Which of these 12 crystals of two elements has a minimum direct gap of 6.776 eV, within 0.100 eV? We'll check them one by one, using MS2 in VASP. The structures weren't relaxed with the same method. That was done beforehand with r2SCAN.

What we know going in is the mean atomic mass of every candidate:

| candidate | mean atomic mass (u) |
|---|---|
| CdSe (zinc blende) | 96 |
| Sr2Si (Pnma) | 68 |
| CdSe (wurtzite) | 96 |
| V2O5 (Pmmn) | 26 |
| CoAs3 (Im-3) | 71 |
| Si7Sn (Amm2) | 39 |
| MgTe (P6_422) | 76 |
| Al2O3 (R-3c) | 20 |
| Sr2Ge (Pnma) | 83 |
| Al4Br7 (R-3m) | 61 |
| SnS2 (I-42d) | 61 |
| ZrO2 (P4_2/mnm) | 41 |

Earlier results for crystals of two elements show a pattern. Those with a higher mean atomic mass mostly have a smaller minimum direct gap. We use that to pick the next candidate.

The first run is CdSe (wurtzite), and it gives 0.969 eV. That's below the target. We go for a lower mean atomic mass: Al2O3, with 20 u. Result: 6.757 eV. That matches 6.776 eV. This is the one. It took two runs.